Co3Au3Sn2 (P-6m2): finding the biaxial strain in the (0001) plane that gives the wanted volume per atom

I looked for the biaxial strain in the (0001) plane that gives Co3Au3Sn2 (P-6m2) a volume per atom of 15.82 Å³, allowing 0.03 Å³ either way. The calculations use PBEsol in VASP 6.6.1. The available runs cover -1.5, 0, +1.5 and +3 % and nothing in between.

The run at -1.5 % comes out at 15.37 Å³. With the value too low, I used what is known from physics: stretching a crystal usually gives it more volume. That pointed me to +1.5 %, and the run gave 15.80 Å³. That is close enough, so no further runs were needed.